Using PET-OMat-S in UPET, we search for the biaxial strain in the (0001) plane at which Zn6SeS5 (P3m1) has a mean nearest-neighbour distance of 2.354 Å, to within 0.001 Å. Calculations are available only at -1.5, -0.75, 0, +0.75 and +1.5 %.

The first run, at +0.75 %, gives 2.369 Å. The value so far is too high. Since stretching a crystal usually moves its atoms apart, the next run used -0.75 %, which gave 2.362 Å. We continue in the same direction to -1.5 %, since the previous step did not go far enough. This gives 2.354 Å. This value falls within the tolerance, and no further runs are needed.

The table below lists every run described above, in chronological order.

```
strain (%)  mean nearest-neighbour distance (Å)
0.75                                      2.369
-0.75                                     2.362
-1.5                                      2.354
```